# Crystals that contain cadmium screened for a given band gap

This page records a search among 11 crystals that contain cadmium for a band gap of 3.031 eV, within 0.060 eV. Each candidate is calculated in turn with PBE in Quantum ESPRESSO.

Values of formation energy, known for each candidate from previous calculations, are summarised in the following table.

```json
[
  {"candidate": "MgZnCd2Se4 (Pc)", "formation energy (eV/atom)": -0.78},
  {"candidate": "Mg2Zn5CdTe8 (R3m)", "formation energy (eV/atom)": -0.54},
  {"candidate": "ZnCdC2S6 (R-3)", "formation energy (eV/atom)": 0.02},
  {"candidate": "MgCdSeS (R3m)", "formation energy (eV/atom)": -0.96},
  {"candidate": "CaIn10Cd (P6/mmm)", "formation energy (eV/atom)": 0.03},
  {"candidate": "MnZnCd2S4 (Cm)", "formation energy (eV/atom)": -0.65},
  {"candidate": "CdSO4 (Pmn2_1)", "formation energy (eV/atom)": -1.34},
  {"candidate": "Cd3Pd (Cu3Au type)", "formation energy (eV/atom)": -0.21},
  {"candidate": "Zn4CdO5 (Cm)", "formation energy (eV/atom)": -1.31},
  {"candidate": "CdNiSe2 (R3m)", "formation energy (eV/atom)": -0.26},
  {"candidate": "CdSiGe2S5 (Cm)", "formation energy (eV/atom)": -0.28}
]
```

Among crystals that contain cadmium, a higher formation energy has mostly been found together with a smaller band gap in earlier results. The choice of the next candidate was guided by this.

For CaIn10Cd, the first candidate, a band gap of 0.000 eV is calculated. The value lies below the target, and a candidate with a lower formation energy is taken: Zn4CdO5 (−1.31 eV/atom), which gives 0.340 eV. Too low a value is found, so the search moves to a lower formation energy. For CdSO4, with −1.34 eV/atom, 3.061 eV is obtained. With this, the sought crystal is found, and no further candidates were calculated.